I looked for the shear strain between [100] and [001] that brings the volume per atom of SnO (Pmn2_1) to 19.021 Å³, within 0.003 Å³, using rev-vdW-DF2 in VASP 6.6.1 and trying one setting after another. I should add that I can only run the calculations at 0, +2.25, +4.5 and +6.75 % and at nothing in between.

The first run, at 0 %, gave 19.105 Å³.

Because the run at the end of the range already gave too high a value, the remaining candidates all lay on one side of it. Of those, +2.25 % was next, and it gave 19.021 Å³.

Since this lies within the tolerance, the search was complete after two runs.